Share of Ti replaced by Sn as a control on the lattice parameter a of HfTi3O8 (P3m1)

We sought the share of Ti replaced by Sn at which the lattice parameter a of HfTi3O8 (P3m1) reached 6.318 Å to within 0.010 Å, using PBE calculations in ABINIT 10.8.3. The search was limited to the settings for which runs were possible, namely 0, 33.3, 66.7 and 100 %.

We started at 33.3 %, which gave 6.137 Å. As the value was too low and the direction unclear, we made a second run at 66.7 %. The result was 6.222 Å. Moving further in the same direction, we ran at 100 % and obtained 6.312 Å. The value was within the tolerance, which ended the search.

For reference, the table gives every run in the order it was made.

| share replaced (%) | a (Å) |
|---|---|
| 33.3 | 6.137 |
| 66.7 | 6.222 |
| 100 | 6.312 |